So we have 12 crystals of space group P3m1 to pick from. Target mean nearest-neighbour distance: 2.18 Å, tolerance 0.02 Å. Calculations are PBEsol in VASP, one crystal at a time.

Here's the mean atomic mass of each candidate. That part is known already.

| candidate | mean atomic mass (u) |
|---|---|
| Ta2V2CrN5 | 58.6 |
| Ga2InN3 | 49.4 |
| HfTi4NbN6 | 45.6 |
| Ga5InSbAs5 | 80.0 |
| CdSnP2 | 73.3 |
| WMoSi2C4 | 48.0 |
| AlCoCu | 49.8 |
| ScAgO2 | 46.2 |
| Cd3SnO4 | 65.0 |
| ZrZnN2 | 46.2 |
| Mg2CdTe2Se | 82.5 |
| VCr2WN4 | 49.4 |

For crystals of space group P3m1, a higher mean atomic mass mostly goes with a larger mean nearest-neighbour distance. That is what earlier results show. So it guides our choice.

Let's begin with WMoSi2C4. We get 1.92 Å. Too low. So next we want a higher mean atomic mass. That's Cd3SnO4, at 65.0 u. It gives 2.18 Å. That is within the tolerance of the target. So we have found it, after two runs.